### Biaxial strain in the (001) plane and the mean nearest-neighbour distance of Si (diamond)

For Si (diamond), the biaxial strain in the (001) plane is sought that gives a mean nearest-neighbour distance of 2.335 Å to within 0.001 Å. Each setting is evaluated with PBEsol in VASP 6.6.1. Calculations are available only at -3, -2, -1 and 0 %, so the question can be answered only for these settings.

The first run, at 0 %, gives 2.354 Å. As the result is too high and stretching a crystal usually moves its atoms apart, the search moves to -1 %. That run gives 2.344 Å. Drawing a straight line through the two most recent results puts the target near -1.9 %. The closest setting that can be used, -2 %, yields 2.335 Å. That value is acceptable, and the search is complete.